# Screening crystals that contain magnesium for a specified elastic constant C33

We look among 14 crystals that contain magnesium for one whose elastic constant C33 equals 243 GPa to within 8 GPa. Each candidate in turn receives a PBE calculation in GPAW. Earlier calculations give the volume per atom of each candidate, as the following table lists.

| candidate | structure | volume per atom (Å³) |
|---|---|---|
| MgS | wurtzite | 23.078 |
| MgHgS2 | P3m1 | 25.012 |
| Na4Mg2CS2 | P4/mmm | 20.662 |
| MgGeN2 | P3m1 | 12.348 |
| MgAl | R-3m | 19.499 |
| K2MgI4 | I4/mmm | 43.476 |
| MgZnSe2 | P3m1 | 25.178 |
| MgCd3 | P-6m2 | 22.188 |
| MgHg2Te3 | I-4m2 | 35.930 |
| Mg3As2 | P-3m1 | 21.591 |
| BaMg2AsP | P4mm | 29.394 |
| Mg3TeSeS | P3m1 | 27.812 |
| Mg4PI5 | P-62m | 35.884 |
| MgTiO3 | R3c | 10.509 |

The choice of the next candidate follows a trend seen in earlier results for crystals that contain magnesium: a larger volume per atom mostly comes with a lower elastic constant C33.

1. We begin with MgAl, which gives 104 GPa.
2. Since the result falls short of the target, the next candidate has a smaller volume per atom. We take MgTiO3 (10.509 Å³) and find 247 GPa.

The crystal therefore satisfies the condition, and the search stops here.